### Which of the crystals of space group P4_2/n has the wanted lattice parameter a

Which of these 13 crystals of space group P4_2/n has a lattice parameter a of 7.058 Å, within 0.009 Å? We find out by calculating one candidate after another with PBE in VASP 6.6.1.

For each candidate we already have the mean atomic mass:

<table>
<tr><th>candidate</th><th>mean atomic mass (u)</th></tr>
<tr><td>NdNi4C4</td><td>47.45</td></tr>
<tr><td>NdFe4C4</td><td>46.18</td></tr>
<tr><td>LuFe4C4</td><td>49.60</td></tr>
<tr><td>ErNi4B4</td><td>49.47</td></tr>
<tr><td>SmNi4B4</td><td>47.60</td></tr>
<tr><td>LaNi4B4</td><td>46.32</td></tr>
<tr><td>PrCr4C4</td><td>44.10</td></tr>
<tr><td>TbFe4B4</td><td>47.28</td></tr>
<tr><td>LaMn4C4</td><td>45.19</td></tr>
<tr><td>NdFe4B4</td><td>45.65</td></tr>
<tr><td>DyCo4C4</td><td>49.59</td></tr>
<tr><td>DyFe4C4</td><td>48.21</td></tr>
<tr><td>DyFe4B4</td><td>47.68</td></tr>
</table>

In earlier results for crystals of space group P4_2/n, mean atomic mass and lattice parameter a mostly move in opposite directions: a higher mean atomic mass, a smaller lattice parameter a. That tells us where to look.

DyFe4C4 first. Its lattice parameter a is 6.969 Å. Since that is too low, we pick a crystal with a lower mean atomic mass, namely TbFe4B4 at 47.28 u. It gives 6.954 Å. TbFe4B4 went the wrong way, against the rule of thumb. The mean atomic mass does not decide everything. We continue. Since that is too low, we pick a crystal with a lower mean atomic mass, namely NdFe4B4 at 45.65 u. It gives 7.053 Å. So this is the crystal we were looking for.